### Setting the mean nearest-neighbour distance of Si5Ge3 (Cmm2) through the strain along [010] under uniaxial stress

The task is set for Si5Ge3 (Cmm2). At which strain along [010] under uniaxial stress does its mean nearest-neighbour distance come to 2.379 Å, within 0.001 Å? Calculations with Tersoff in LAMMPS 22 Jul 2025 are used to answer this. Runs are possible only at -1.6, -0.8, 0, +0.8 and +1.6 %.

A first run at 0 % gives 2.374 Å. The present value is too low. The side to search is set by a known relation: stretching a crystal usually moves its atoms apart. Accordingly +1.6 % is used. It yields 2.379 Å. The tolerance is met, so no further runs are needed.